### Locating the share of Mg replaced by Ba at which MgO (rock salt) attains a target lattice parameter a

The question addressed is which share of Mg replaced by Ba brings the lattice parameter a of MgO (rock salt) to 4.19 Å, within 0.07 Å. Answers are obtained from r2SCAN+D4 calculations carried out in VASP 6.6.1. Calculations are available only at the following settings: 0, 25, 50, 75 and 100 %.

Starting at 25 %, one obtains 4.75 Å. As the result exceeds the target and its dependence on the setting is not yet known, a second point is taken at 0 %, which gives 4.18 Å. This agrees with the target of 4.19 Å within the tolerance, and the search ends after two runs.